Matching a target volume per atom within crystals of space group P3m1

This search covers 12 crystals of space group P3m1. It looks for a volume per atom of 21.052 Å³, within 0.500 Å³. Each run is an r2SCAN+D3(BJ)-ATM calculation in the unnamed plane-wave code for a single candidate.

The candidates and their known mean atomic masses are as follows.

```
candidate	mean atomic mass (u)
Ga3Sb2As	87.9
GaAlP2	39.7
AlGaPN	35.4
Al3Sb2As	66.6
MgZnSeS	50.2
In3Sb2As	110.5
ZrNb2SnS8	54.4
B3Sb2As	58.5
Sc3B5N8	18.8
InBPN	42.7
WSnSeS3	79.6
Ga3InTeSe3	86.1
```

Earlier results cover crystals of space group P3m1. Within this group, the volume per atom is mostly larger when the mean atomic mass is higher. This trend guides the next choice.

First, B3Sb2As is tried. Its volume per atom is 16.440 Å³. The last result is too low. A crystal with a higher mean atomic mass is next. This is WSnSeS3, with a mean atomic mass of 79.6 u. It gives 20.965 Å³. The condition is fulfilled by this crystal. No further candidates are examined.